This entry records a search among 12 point defects in crystals that contain titanium for one with a defect formation energy of 2.030 eV, within 0.200 eV. Candidates are calculated one after another with MACE-MPA-0, using MACE 0.3.16.

Previously calculated values of the outward shift of the neighbours are as follows for each candidate.

| candidate | crystal structure | defect | mean outward shift of neighbours (Å) |
|---|---|---|---|
| KLiTi4O8 | F-43m | O vacancy (4-fold site), cell of 27 atoms | 0.37 |
| TiNb2MoN4 | Pmm2 | Mo vacancy, cell of 31 atoms | 0.06 |
| HfTi2NbO8 | Cm | Nb-on-Ti antisite (site 1 of 2), cell of 36 atoms | 0.07 |
| TiW | CsCl type | W-on-Ti antisite, cell of 32 atoms | -0.03 |
| Zr2HfTiO8 | I-4 | O vacancy (3-fold site), cell of 23 atoms | 0.11 |
| TiNbSi4 | F222 | Si-on-Nb antisite, cell of 36 atoms | 0.04 |
| Ti2AlN3 | C2/m | Al vacancy, cell of 35 atoms | 0.14 |
| TiSiC2 | P3m1 | Si vacancy, cell of 35 atoms | 0.28 |
| Ti4Mo4C5 | Cm | C vacancy (site 1 of 4), cell of 25 atoms | 0.03 |
| TiPdSi2 | Pmc2_1 | Ti vacancy, cell of 31 atoms | -0.11 |
| Ti2NbAl5 | Pmm2 | Al vacancy (site 5 of 5), −3% biaxial strain in the (100) plane, cell of 31 atoms | -0.02 |
| TiAl8Cu2Rh | P422 | Al vacancy, cell of 23 atoms | -0.38 |

In earlier results for point defects in crystals that contain titanium, those with a larger outward shift of the neighbours have mostly had a higher defect formation energy. This trend, which holds for point defects in crystals that contain titanium, is used to guide the choice.

Starting with the Al vacancy in TiAl8Cu2Rh, the result is 0.106 eV.

Since this lies below the target, the next candidate is the Ti vacancy in TiPdSi2, with a larger outward shift of the neighbours of -0.11 Å. It gives 1.854 eV.

This is the crystal that matches 2.030 eV, so the search finishes here.